**Selection of crystals of four elements by effective hole mass**

This entry searches 13 crystals of four elements for an effective hole mass of 2.481 mₑ, within 0.040 mₑ. Each candidate is calculated in turn with RPBE in VASP. Before these calculations, each structure had been relaxed with PBE.

Earlier calculations give the band gap of each candidate. They are listed below.

| candidate | band gap (eV) |
|---|---|
| NaLaZr2O6 (I-42m) | 3.7 |
| YSc2Ga2N5 (R3m) | 0.9 |
| AlGaIn2S6 (R3) | 0.8 |
| Mg2ZnGeO4 (P2/m) | 1.7 |
| Al2Ga6P7N (Pm) | 0.8 |
| YSc3GaN5 (R3m) | 0.4 |
| Sc2AlInN4 (Cm) | 1.4 |
| Cs3Rb2Ca2As3 (Imm2) | 0.3 |
| LiTl2Bi3Se6 (C2/m) | 0.5 |
| ZrHfGe2O8 (I-4m2) | 4.1 |
| Li2Be2GeS (P4mm) | 0.5 |
| ScPb2BiO6 (Imm2) | 1.5 |
| Na2Bi2TeS3 (Cm) | 1.2 |

Earlier data on crystals of four elements link the band gap to the effective hole mass. A larger band gap there mostly means a larger effective hole mass. This directs the search.

The first run is for Cs3Rb2Ca2As3. Its effective hole mass is 0.684 mₑ. The value falls short. Moving to a larger band gap, the next candidate is ZrHfGe2O8 (4.1 eV). It gives 2.496 mₑ. This crystal is the match. The search took two runs.